Screening crystals of space group C2/m by volume per atom

Out of 12 crystals of space group C2/m, we look for one with a volume per atom of 31.4 Å³, within 0.7 Å³, and compute the volume per atom one candidate at a time with PBE in the unnamed plane-wave code.

For each candidate, the mean atomic mass is already known. Here it is:

```
candidate  mean atomic mass (u)
TaCl3F                    61.26
Nb2PdSe4                  86.87
Al4GaRu2                  54.26
WSe2                     113.93
AlH                       13.99
Sb                       121.76
ZrHf2C3                   80.71
H                          1.01
BeSn2S3                   57.10
ZnO5                      24.23
Hg                       200.59
B5P                       14.17
```

Here the mean atomic mass helps us. For crystals of space group C2/m, earlier results show that a higher mean atomic mass mostly means a larger volume per atom, so we pick candidates accordingly.

1. Our first calculation, for WSe2, gives a volume per atom of 24.3 Å³.
2. That is too low, so we pick a crystal with a higher mean atomic mass: Hg, at 200.59 u, which gives 31.3 Å³.

This crystal fits 31.4 Å³, and the search ends here after two runs.